Out of 11 crystals of space group Cm, we want the one with a mean nearest-neighbour distance of 2.678 Å, within 0.030 Å. Candidates are calculated in turn with PBE, using GPAW. We already have the mean atomic mass of each candidate, shown below.

| candidate | mean atomic mass (u) |
|---|---|
| Cd3Te2S | 104.08 |
| Zn2Cd2HgS5 | 71.65 |
| Ga2In2Sb3As | 101.16 |
| Al8Si2GeC3 | 27.19 |
| Ge2TeS | 76.23 |
| Cd4B3SbO10 | 42.43 |
| Si6GeSn2C3 | 42.88 |
| AlIn4As5 | 86.09 |
| Al3GaB2As6 | 51.82 |
| Si6GeSnC8 | 28.50 |
| Zr4Ti2NbMoSi8 | 54.64 |

In earlier results for crystals of space group Cm, the mean nearest-neighbour distance was mostly larger where the mean atomic mass was higher. This tells us which candidate to try next. First up is Si6GeSnC8, which gives 1.910 Å. Below the target, so a higher mean atomic mass is next: AlIn4As5 with 86.09 u. Result: 2.612 Å. Too low. We move to a higher mean atomic mass and take Ga2In2Sb3As, with 101.16 u, which gives 2.647 Å. That is too low, so the next pick has a higher mean atomic mass: Cd3Te2S, at 104.08 u. It gives 2.684 Å. So this crystal is the one we were looking for.